We want to find, among 11 single layers, one with a minimum direct gap of 1.80 eV, give or take 0.08 eV. I calculate the minimum direct gap with rev-vdW-DF2 in CP2K for one candidate after the other.

From earlier calculations, the mean nearest-neighbour distance of each candidate is already known. Here they are:

| candidate | mean nearest-neighbour distance (Å) |
|---|---|
| ZnAl2S4 | 2.2671 |
| ZrHfO4 | 2.0944 |
| SnO2 | 2.1345 |
| PtSnS4 | 2.4459 |
| WSe2 | 2.5513 |
| BAs | 1.9593 |
| GeSnS4 | 2.2899 |
| BiSbAs2Te3Se3 | 2.8007 |
| GeSb2Te3Se | 2.9596 |
| WMoTe3Se | 2.6527 |
| NbReSe4 | 2.5445 |

In earlier results for single layers, the ones with a larger mean nearest-neighbour distance were mostly the ones whose minimum direct gap was smaller, and that guided the order of the search.

Starting with WSe2, the result was 1.60 eV. Since the result is below the target, I moved to a smaller mean nearest-neighbour distance and took NbReSe4 (2.5445 Å), which gave 1.28 eV. Here the rule of thumb failed: NbReSe4 moved the result away from the target. Other things besides the mean nearest-neighbour distance play a part, and the search went on. Since the result is below the target, I moved to a smaller mean nearest-neighbour distance and took PtSnS4 (2.4459 Å), which gave 1.77 eV. That matches the target of 1.80 eV within the tolerance, so this is the crystal I was looking for. It took three runs to find it.